# The band gap of crystals that contain tin and a search for a set value

Among 11 crystals that contain tin, we look for one with a band gap of 0.915 eV, to within 0.060 eV. Candidates are calculated one after another with AM05 in VASP 6.6.1. From earlier calculations, the candidates have the following mean nearest-neighbour distances:

```
candidate              mean nearest-neighbour distance (Å)
ScAuSn (half-Heusler)                                2.779
SnO2 (P4_2/mnm)                                      2.071
SnSe2 (I-42d)                                        2.550
InAuSn (I4/mmm)                                      2.840
SiGeSn2O8 (I-4)                                      1.796
Au2Sn (I4/mmm)                                       2.808
CdSnO3 (Pnma)                                        2.110
PtSn (NiAs type)                                     2.727
Ge3Sn (P-4m2)                                        2.539
Si7Sn (Pm)                                           2.376
ThPtSn (half-Heusler)                                2.915
```

Guide for the search: in earlier results for crystals that contain tin, a larger mean nearest-neighbour distance mostly came with a smaller band gap. First comes Si7Sn, whose band gap is 0.000 eV. The value falls short of the target. A crystal with a smaller mean nearest-neighbour distance is next, SiGeSn2O8 with 1.796 Å, and it gives 1.583 eV. The linear estimate from the last two results places the target near a mean nearest-neighbour distance of 2.041 Å. The closest candidate left is SnO2 (2.071 Å), which yields 0.928 eV. Its value matches the target of 0.915 eV within the tolerance, so this is the crystal we were looking for.